The target is a density of 4.650 g/cm³ for Mg2Zn3O5 (R3m). A deviation of up to 0.005 g/cm³ is acceptable. We change the biaxial strain in the (11-20) plane and calculate with PBEsol in VASP. Only the following settings can be chosen for a run: -2.25, -1.5, -0.75 and 0 %.

First we try 0 %. We obtain 4.543 g/cm³.
The current value is too low. Here the physics helps, since stretching a crystal usually lowers its density. The next setting is therefore −1.5 %. It gives 4.617 g/cm³.
A straight line through the two latest points crosses the target at roughly −2.17 %. So we go to −2.25 %, the nearest setting. This gives 4.653 g/cm³.
The result is close enough to the target of 4.650 g/cm³. We can stop the search now.